Among 14 crystals of space group Pmn2_1 that contain boron, we look for a density of states near the Fermi level of 0.55 states/eV per atom, allowing a tolerance of 0.02 states/eV per atom. The density of states near the Fermi level is computed with PBEsol in VASP 6.6.1, one candidate at a time. Earlier calculations provide the volume per atom for every candidate. These values are collected below.

\begin{tabular}{lr}
\hline
candidate & volume per atom (Å³) \\
\hline
Mn2SiB & 10.0 \\
MnCoB2 & 7.8 \\
FeCoB2 & 7.6 \\
ScTaB2 & 11.9 \\
GaBSbN & 14.7 \\
NiAuB & 11.7 \\
CoNiB2 & 7.7 \\
ZnSiB2C & 12.4 \\
HgSiB2C & 13.5 \\
HgSnB2C & 15.6 \\
NiPdB2 & 9.1 \\
ZnNiB & 10.5 \\
Mn2AlB & 10.8 \\
Mn2GeB & 10.8 \\
\hline
\end{tabular}

Earlier results for crystals of space group Pmn2_1 that contain boron show that those with a larger volume per atom mostly have a lower density of states near the Fermi level. This tendency guides the choice among the candidates.

The first candidate is GaBSbN, with a density of states near the Fermi level of 0.10 states/eV per atom.

The result lies below the target. Moving to a smaller volume per atom, we calculate Mn2SiB (volume per atom 10.0 Å³) and find 0.55 states/eV per atom.

This crystal is therefore the one that was sought, and the search ends after two runs.